Using PBE+D3(BJ) in GPAW, we calculate the change in volume per atom of 15 point defects in crystals that contain hafnium one at a time until one comes to -1.878 %, within 0.100 %. Earlier calculations give the following values of distance to the site's neighbours for the candidates.

```
candidate,crystal structure,defect,mean distance to neighbours (Å)
Hf2TeSeS2,Pm,"Ta-doped, cell of 24 atoms",2.5204
ZrHfSe3S,P3m1,"As-doped, cell of 24 atoms",2.6603
Hf5Se4S6,P3m1,"Zr-doped, cell of 45 atoms",2.5645
HfTeS,P3m1,"P-doped, cell of 27 atoms",2.5201
Hf2TeSe3,P-3m1,12.5% Nb,2.6930
Hf2Se3S,P-3m1,"Bi-doped, cell of 36 atoms",3.0087
ZrHf3SeS7,Cm,"Y-doped, cell of 24 atoms",2.6669
Hf5Se2S8,P-3m1,"I-doped, cell of 45 atoms",2.9478
HfNbS4,P-3m1,"Sc-doped, cell of 24 atoms",2.5161
Hf3TiSe8,P2/m,"As-doped, cell of 24 atoms",2.6514
HfSe2,CdI2 type,"12.5% P, −3% biaxial strain in the (0001) plane",2.5455
Hf2TeSe2S,P3m1,11.1% Cl,2.7053
ZrHfSe4,P-3m1,"I-doped, cell of 36 atoms",2.9762
HfSiTe,P4/nmm,"Se-doped, cell of 24 atoms",2.7442
ZrHfTeSe3,Pm,"Nb-doped, cell of 24 atoms",2.6505
```

We choose with a rule drawn from earlier results for point defects in crystals that contain hafnium: a larger distance to the site's neighbours mostly means a larger change in volume per atom. Our first choice is As-doped Hf3TiSe8. Its change in volume per atom is -1.132 %. That is too high, so next we take a crystal with a smaller distance to the site's neighbours: HfSe2 with 12.5% P, whose distance to the site's neighbours is 2.5455 Å. It gives -1.850 %. So this crystal is the answer, matching -1.878 % closely enough.